Finding the biaxial strain in the (001) plane at which AgO (P4_2/mmc) reaches a wanted in-plane stress

This search targets an in-plane stress of 0.67 GPa (within 0.10 GPa) for AgO (P4_2/mmc), varying the biaxial strain in the (001) plane. All runs use PET-OMAD-S in UPET. Runs can be performed at -1.6, -0.8, +0.8 and +1.6 %, but not at any intermediate setting.

We start at −1.6 %, which gives −1.22 GPa.
The value we have is too low, and more stretching needs more tensile stress. This places the next run at −0.8 %, which returns −0.63 GPa.
A straight line through the last two runs reaches the target at about +0.96 %. The nearest available setting, +0.8 %, gives 0.67 GPa.
This matches the target of 0.67 GPa within the tolerance, so the search ends.